The question is which of 8 films with (010) faces that contain arsenic has an electron affinity of 3.66 eV, to within 0.03 eV. The electron affinity is calculated for one candidate at a time with GPAW 26.7.0 at the HSE06@PBE level. All structures had been relaxed beforehand at the LDA level. Previous calculations provide the band gap for all of the candidates. These values are given below.

```
candidate        crystal structure    film  band gap (eV)
GaIn2AsP2(010)                Imm2  18.3 Å           1.60
GaAlAs2(010)                    Cm   4.0 Å           2.62
Al2In2As3P(010)                 Cm   4.1 Å           2.44
AlGa4As5(010)                   Cm   8.0 Å           1.66
AlIn2As2P(010)                  Cm   6.2 Å           1.07
GaAl3As4(010)                   Cm   6.0 Å           1.59
Ga2InAs3(010)                 Imm2  18.3 Å           1.23
AlIn3As4(010)                   Cm   8.4 Å           1.71
```

Among films with (010) faces that contain arsenic, a larger band gap has generally gone together with a smaller electron affinity in earlier results. The search makes use of this.

For GaIn2AsP2(010), the first crystal calculated, the electron affinity is 3.73 eV. The next candidate, AlIn3As4(010), has a larger band gap, namely 1.71 eV, since the last result was too high. Its value is 3.65 eV. This is the crystal that was looked for, and no further candidates need be examined.